The search covers 11 crystals that contain titanium, looking for a shear modulus of 97.16 GPa with a tolerance of 4.00 GPa. Each candidate is calculated separately with PET-OMat-S in UPET 0.3.1. Values of the mean nearest-neighbour distance, known from earlier calculations, are given for each candidate in the table below.

```
candidate	structure	mean nearest-neighbour distance (Å)
Ti3Ga2Cu3B	Amm2	2.404
TiNb3N4	R-3m	2.189
TiCoPd3Si10	R3m	2.436
Hf2TiVN4	P4mm	2.087
TiV2Cr2N5	C2/m	2.008
Ti3MoSi4	Pm	2.479
Ti2AlAg	I4/mmm	2.834
ZrHf4TiN6	C2/m	2.227
TiCoNiSi6	I4mm	2.356
Ti2SnBrN3	P4/mmm	2.237
Sc2TiBiO6	R3	2.053
```

Among crystals that contain titanium, a larger mean nearest-neighbour distance mostly goes with a lower shear modulus, according to earlier results. The search uses this trend to pick the next candidate. Calculation starts with Ti2AlAg, whose shear modulus comes out at 36.96 GPa. The value is too low, which points to a smaller mean nearest-neighbour distance. The next candidate, Ti3MoSi4 at 2.479 Å, gives 93.22 GPa. This crystal meets the target of 97.16 GPa, so the search ends after two runs.